The hunt through crystals with the rock-salt structure for a given longitudinal speed of sound

One by one, 15 crystals with the rock-salt structure can be calculated with r2SCAN+rVV10 in VASP. The question is which of them has a longitudinal speed of sound of 4.2 km/s, within 0.2 km/s. Each candidate's volume per atom has been calculated before. The values are as follows.

<table>
<tr><th>candidate</th><th>volume per atom (Å³)</th></tr>
<tr><td>YBi</td><td>31.207</td></tr>
<tr><td>SnS</td><td>24.142</td></tr>
<tr><td>CdSe</td><td>22.737</td></tr>
<tr><td>TiC</td><td>10.113</td></tr>
<tr><td>PbTe</td><td>34.188</td></tr>
<tr><td>CsH</td><td>31.306</td></tr>
<tr><td>PbSe</td><td>29.050</td></tr>
<tr><td>PbS</td><td>26.081</td></tr>
<tr><td>GeSe</td><td>21.933</td></tr>
<tr><td>YSb</td><td>29.677</td></tr>
<tr><td>ZrN</td><td>12.015</td></tr>
<tr><td>NaF</td><td>11.778</td></tr>
<tr><td>ZnO</td><td>9.697</td></tr>
<tr><td>SnSe</td><td>26.686</td></tr>
<tr><td>HfN</td><td>11.428</td></tr>
</table>

Earlier results for crystals with the rock-salt structure show that those with a larger volume per atom mostly have a lower longitudinal speed of sound. This guides the choice of the next candidate.

The search starts with TiC, whose longitudinal speed of sound turns out to be 10.4 km/s. The result is too high. Aiming lower, we pick a candidate with a larger volume per atom, namely PbTe with 34.188 Å³, and obtain 3.2 km/s. A linear estimate from the last two results points to a volume per atom near 30.844 Å³. The closest remaining candidate is YBi, with 31.207 Å³, and its result is 3.7 km/s. The last two results, taken along a straight line, suggest a volume per atom of about 28.226 Å³. Among the remaining candidates, PbSe with 29.050 Å³ lies closest. Its result is 3.4 km/s. The value for PbSe moves the wrong way, showing that more than volume per atom matters. The search carries on. Since the result is too low, the search turns to PbS, whose volume per atom is smaller at 26.081 Å³. Its result is 3.8 km/s. A straight line through the last two results puts the target at a volume per atom of about 23.112 Å³. Of the crystals left, CdSe comes nearest, at 22.737 Å³, and gives 4.1 km/s. The value lies within the tolerance, which makes this crystal the answer to the search.